This entry tracks a search over biaxial strain in the (100) plane for MgGeP2 (I-42d). The target is a strain normal to the plane of -1.077 % within 0.200 %, and each run uses PBEsol in the unnamed plane-wave code. Only -2, -1, +1 and +2 % are available as settings for the runs.

The search starts at -2 %, which gives 2.010 %. Current result is too high, and a crystal that is stretched in a plane usually gets thinner across it. That points to +1 %, which comes out at -1.036 %. This meets the tolerance. Search finished.